The biaxial strain in the (001) plane at which the birefringence of ZrHf3O8 (I-42m) reaches -0.0741, within 0.0040, was determined from r2SCAN calculations performed with the unnamed plane-wave code. The search is limited to the values -2, -1, 0, +1 and +2 %, at which calculations can be performed.

The first calculation, performed at -1 %, yielded -0.0942.

As the result fell short of the target and one run does not indicate the direction, a second calculation was performed at -2 %, yielding -0.0736. This result agrees with the target within the tolerance, so that no further runs were required.